## Candidates from crystals of two elements for a given bulk modulus

Target: a bulk modulus of 218 GPa, within 7 GPa, for one of 11 crystals of two elements. Calculations are done one at a time with PBEsol in the unnamed code.

Listed here: volume per atom for every candidate, taken from earlier calculations.

| candidate | structure | volume per atom (Å³) |
|---|---|---|
| ThPt | Cmcm | 23.89 |
| InSb | zinc blende | 34.64 |
| MnPt3 | Cu3Au type | 14.53 |
| ZrO2 | I4_1/amd | 14.19 |
| Ti6C5 | C2/m | 10.84 |
| ZrS | P4/nmm | 17.29 |
| Al2Ru | Pnma | 13.81 |
| Nb4Al3 | P6/mmm | 16.46 |
| SrCd4 | I4/mmm | 25.76 |
| MgIn | R-3m | 22.96 |
| RbO2 | I4/mmm | 18.79 |

For crystals of two elements, earlier results link a larger volume per atom with a lower bulk modulus in most cases. Candidates are picked with this in mind.

Run 1 is InSb. Result: 43 GPa. To bring the value up, ZrS is chosen (volume per atom 17.29 Å³, smaller). Result: 139 GPa. The result is below target. Next comes Ti6C5, whose volume per atom is smaller at 10.84 Å³, and it gives 219 GPa. It meets the target of 218 GPa. This is the crystal sought.